Goal: find which of 12 crystals of space group Cmcm has a volume per atom of 31.7 Å³, within 0.3 Å³. We calculate the volume per atom one candidate at a time with PBE+U in VASP. Known mean atomic mass values for the candidates:

| candidate | mean atomic mass (u) |
|---|---|
| NaLi2VF8 | 19.98 |
| Eu3WC7 | 65.80 |
| InFeF5 | 37.95 |
| GdAg3P3 | 81.97 |
| RbNaCrO3 | 34.74 |
| VZnNiO4 | 34.14 |
| CsKMnO3 | 45.82 |
| Co2SbAsO6 | 41.05 |
| Rb3Mn2O4 | 47.81 |
| GdRu2SiC | 79.90 |
| CsMnTlO3 | 73.37 |
| RbGdHgSe3 | 113.37 |

In earlier results for crystals of space group Cmcm, those with a higher mean atomic mass mostly showed a larger volume per atom. So we lean on the mean atomic mass when choosing.

First candidate: Eu3WC7, with a volume per atom of 15.4 Å³. Too low, so we chose RbGdHgSe3, with a higher mean atomic mass of 113.37 u. It gives 31.7 Å³. That matches 31.7 Å³ within the tolerance, so this is our crystal.